We search for the share of Ga replaced by In that sets the density of AlGaO3 (R3c) to 5.30 g/cm³ within 0.04 g/cm³. Each run uses PBEsol in Quantum ESPRESSO. Calculations are available only at 0, 25, 50, 75 and 100 %.

We start at 100 %. This gives 6.19 g/cm³. The first run used a setting at one end of the range and gave a value that is too high. Only settings on one side remain. The next run therefore uses 75 %, which gives 5.97 g/cm³. The direction is correct and the distance is not yet sufficient. A run at 25 % returns 5.52 g/cm³. A straight line through the last two runs reaches the target near 1 %. The nearest available setting is 0 %. It gives 5.30 g/cm³. This agrees with the target within the tolerance, and the search ends.